Calculations at the PBEsol level with FLEUR MaX-R8.1 were used to find the biaxial strain in the (11-20) plane for which the Fermi velocity of Zn (hcp) equals 14.337 ×10⁵ m/s to within 0.040 ×10⁵ m/s. No runs are possible at settings other than 0, +0.75, +1.5 and +2.25 %.

At 0 %, a value of 14.438 ×10⁵ m/s was obtained. The first run sat at the edge of the available settings and exceeded the target. The search therefore moved inward to +1.5 %, where the result was 14.004 ×10⁵ m/s. As the results at 0 % and +1.5 % enclose the target, the next calculation was carried out at +0.75 %, which gave 14.313 ×10⁵ m/s. This result agrees with the target within the tolerance, so that no further runs were required. Exactly 14.337 ×10⁵ m/s would be reached at approximately +0.606 %, as estimated by interpolation between the runs.